Which of the crystals of space group C2/m that contain oxygen has the band gap I am after

I am searching 9 crystals of space group C2/m that contain oxygen for a band gap of 0.86 eV, within 0.10 eV, calculating one candidate at a time with r2SCAN in VASP 6.6.1.

Listing the formation energy of each candidate, taken from calculations done before:

| candidate | formation energy (eV/atom) |
|---|---|
| Na2HfZnO4 | -2.5680 |
| Na2MnO3 | -2.0332 |
| LiTaO3 | -2.9103 |
| Y4Hf2TiSnO14 | -3.6171 |
| Ba2LaTaO6 | -3.4258 |
| CaFeBrO2 | -2.2318 |
| TiSiO4 | -3.0164 |
| AlB5O | -0.5712 |
| YAl2Cu3O6 | -2.3513 |

Previous results for crystals of space group C2/m that contain oxygen link a higher formation energy with a smaller band gap in most cases, and I choose the next candidate with that in mind.

For Na2HfZnO4, the first candidate, the result is 3.62 eV. The result is above the target, so I picked AlB5O, with a higher formation energy of -0.5712 eV/atom. Result: 0.89 eV. This is within tolerance, so the search ends here after two runs.